This part of the report searches for the biaxial strain in the (0001) plane that gives Ge3N4 (P6_3/m) a band gap of 1.29 eV, within 0.05 eV, based on calculations with BLYP in SIESTA 5.4.2. These calculations start from crystal structures which had been relaxed with PBE beforehand. Only the settings -1, 0, +1 and +2 % were available for the runs.

The first run, at -1 %, gives 1.89 eV.

Run one used an end setting and came out too high. That leaves settings on one side only. Next is 0 %, which gives 1.69 eV.

A linear estimate from the last two runs puts the target near +2.0 %, so I chose the nearest available setting, +2 %, where the result is 1.18 eV.

Because the target falls between the values at 0 % and +2 %, I ran the next calculation at +1 %, in between, and obtained 1.44 eV.

Neither +1 % nor +2 % meets the tolerance, although the target of 1.29 eV lies between their results and the two settings are neighbours. The closest result is 1.18 eV, from +2 %. Drawing a straight line between both results gives about +1.6 % for the target.